We screen 8 crystals of three elements for a band gap of 1.628 eV, within 0.200 eV, calculating one candidate after another with RPBE in SIESTA 5.4.2. The crystal structures were relaxed beforehand with PBEsol.

The mean atomic mass of each candidate is already known:

| candidate | structure | mean atomic mass (u) |
|---|---|---|
| Fe5Co4Ni | Cmmm | 57.36 |
| TiAl4W | Amm2 | 56.61 |
| BaZnF4 | Cmc2_1 | 46.45 |
| CdSnO3 | R32 | 55.82 |
| Na6S5O | P31m | 26.19 |
| SiGeO4 | C222_1 | 27.45 |
| Mg5ZnO6 | C2/m | 23.57 |
| ScAlN2 | P4/mmm | 24.99 |

In crystals of three elements, earlier results link a higher mean atomic mass mostly to a smaller band gap. This trend guides which candidate comes next. We start with TiAl4W, which gives 0.000 eV. The value is below the target. A candidate with a lower mean atomic mass, BaZnF4 at 46.45 u, gives 5.367 eV. A straight line through the last two points meets the target at a mean atomic mass of about 53.53 u, so CdSnO3 (55.82 u) is next. It gives 0.585 eV. Search outcome: none found. The rule guiding the search, together with the values obtained so far, points to a mean atomic mass from 46.45 u to 55.82 u. None of the remaining candidates lies in this interval. The nearest value, 0.585 eV, was obtained for CdSnO3.